Matching a required ionisation energy across films that contain arsenic

We sought to identify which of 8 films that contain arsenic has an ionisation energy of 5.416 eV, to within 0.020 eV, by calculating the ionisation energy of one candidate at a time with r2SCAN in VASP. Values of band gap for each candidate, taken from earlier calculations, are listed below.

| candidate | crystal structure | film | band gap (eV) |
|---|---|---|---|
| Al2GaAsP2(11-20) | P3m1 | 3.9 Å | 2.40 |
| Ga2AsN(100) | Pmn2_1 | 3.6 Å | 2.40 |
| In5As4P(11-20) | R3m | 6.4 Å | 0.78 |
| CaAgAs(11-20) | P6_3/mmc | 8.8 Å | 0.50 |
| MgSiAs2(110) | I-42d | 6.3 Å | 0.61 |
| Ga3InAs2P2(010) | Cm | 10.0 Å | 1.20 |
| In3AsPN(11-20) | P3m1 | 6.0 Å | 0.69 |
| Ga2In3As5(100) | Imm2 | 4.2 Å | 1.85 |

For films that contain arsenic, previous calculations indicate that those with a larger band gap mostly also have a higher ionisation energy, and the next candidate was chosen on this basis. The initial candidate was In3AsPN(11-20), whose ionisation energy came out at 5.142 eV. Since the value was too low, Ga3InAs2P2(010) was calculated next, its band gap of 1.20 eV being larger. The result was 5.325 eV. To raise the value, a candidate with a larger band gap was selected. Al2GaAsP2(11-20), with 2.40 eV, gave 6.045 eV. Since the value was too high, Ga2In3As5(100) was calculated next, its band gap of 1.85 eV being smaller. The result was 5.423 eV. This crystal thus satisfies the target of 5.416 eV and concludes the search.